Search among crystals of three elements by volume per atom

Calculations with LDA in VASP are made, candidate by candidate, to find which of 11 crystals of three elements reaches a volume per atom of 11.9 Å³ within 0.6 Å³.

For every candidate, the mean atomic mass is available in advance, as listed here.

| candidate | structure | mean atomic mass (u) |
|---|---|---|
| NaTaO3 | cubic perovskite | 50.4 |
| Ru6SiGe | R-3m | 88.4 |
| ZrSi2O6 | C222 | 27.0 |
| Fe2MoB4 | Immm | 35.8 |
| YGa3N4 | Pm-3m | 44.3 |
| CsPbBr3 | cubic perovskite | 116.0 |
| PdTeSe | P-3m1 | 104.3 |
| TaPtS4 | P2/m | 84.0 |
| CsK3Cl4 | Im-3m | 49.0 |
| Al3Ni2Rh | P4/mmm | 50.2 |
| Hf2AlN | P6_3/mmc | 99.5 |

The choice is guided by earlier results for crystals of three elements, in which a higher mean atomic mass mostly came with a larger volume per atom.

The volume per atom of Hf2AlN, taken first, comes out as 15.1 Å³.

As the last value lies above the target, Ru6SiGe, with a lower mean atomic mass of 88.4 u, follows. It yields 13.3 Å³.

The last two results, joined by a straight line, point to a mean atomic mass of about 79.8 u. The candidate TaPtS4, with 84.0 u, lies closest and gives 18.6 Å³.

For TaPtS4, the result departs from the target, against the expected tendency. This shows that more than the mean atomic mass is involved. The search proceeds. With the result too high, NaTaO3 is calculated next, as its mean atomic mass of 50.4 u is lower. The value obtained is 12.1 Å³.

The target of 11.9 Å³ is met, so this is the crystal that was looked for.